Our target is a volume per atom of 26.69 Å³ for GaSb (zinc blende), with a tolerance of 0.20 Å³. The setting we vary is the pressure, and each run uses PBEsol in ABINIT. Calculations are available only at the following settings: 0, 2, 4, 6 and 8 GPa.

The first run, at 0 GPa, gives 28.55 Å³. So far the result is too high, and pressure lowers the volume per atom. The search therefore moves to 2 GPa, on the side that corrects this, and obtains 27.53 Å³. Fitting a straight line to the last two runs places the target at about 3.6 GPa. We take 4 GPa, the nearest available setting, which yields 26.71 Å³. That is close enough to 26.69 Å³ to fall within the tolerance, and the search stops after three runs.

Here is the full list of runs, kept in the same order as they were made.

```
pressure (GPa),volume per atom (Å³)
0,28.55
2,27.53
4,26.71
```